The task is to find which of 11 crystals of space group Cm has a band gap of 0.7 eV, to within 0.1 eV. We work through the candidates one by one. The calculations use WC in SIESTA.

Below is the known mean atomic mass for each candidate.

```
candidate     mean atomic mass (u)
Ga4As3F3                      56.1
Sc4AlGaIn2N8                  38.6
GaIn5Sb2As3P                  95.3
MgIn2Sb                       93.9
InAlSb2                       96.3
V2O5                          26.0
Ga5InSb3As3                   87.8
Al2GaInO6                     33.5
Zn5SeS4                       53.4
AlGa2N3                       34.7
Sn2Sb2Se5                     97.3
```

Among crystals of space group Cm, a higher mean atomic mass mostly goes with a smaller band gap. This is known from earlier results. It guided my choice.

The search begins with V2O5. Its band gap is 1.4 eV. The result is above the target. The next candidate should have a higher mean atomic mass. We choose Zn5SeS4, at 53.4 u. It gives 1.9 eV. For Zn5SeS4, the result went the wrong way. The rule of thumb does not hold here. The mean atomic mass alone does not decide the result. The search goes on. Since the result is too high, we look for a higher mean atomic mass. Ga5InSb3As3 has 87.8 u. Its result is 0.0 eV. This is too low. So we pick a crystal with a lower mean atomic mass: Ga4As3F3, with 56.1 u. It gives 0.7 eV. That matches the target of 0.7 eV within the tolerance. The search ends with this crystal.